### Target volume per atom of Cu6RhIr (P-6m2) reached through the biaxial strain in the (0001) plane

At which biaxial strain in the (0001) plane does the volume per atom of Cu6RhIr (P-6m2) come to 12.44 Å³, within 0.02 Å³? This is determined with PBEsol in VASP 6.6.1. Calculations are available for 0, +0.8, +1.6 and +2.4 % only.

The search is started at 0 %, which gives 12.08 Å³. It is known that stretching a crystal usually gives it more volume. As the current value is too low, +1.6 % is run next and gives 12.32 Å³. A linear estimate from the last two runs places the target at about +2.40 %, so the nearest available setting, +2.4 %, is used. It gives 12.43 Å³. The target is thus met within the tolerance after three runs.